Task for TiO2 (P4_2/mnm): tune the biaxial strain in the (100) plane until the maximum zone-centre phonon frequency without LO shift hits 897.4 cm⁻¹, within 4.0 cm⁻¹. All runs use rigid-ion Morse in LAMMPS. The only settings we can calculate are -3, -1.5, 0, +1.5 and +3 %.

We begin with 0 %, which yields 882.5 cm⁻¹.

That is too low, and one run does not show which way to go. A second run at -1.5 % gives 900.0 cm⁻¹.

The result falls within the tolerance, and the search ends.

For exactly 897.4 cm⁻¹, interpolation between runs suggests about -1.28 %.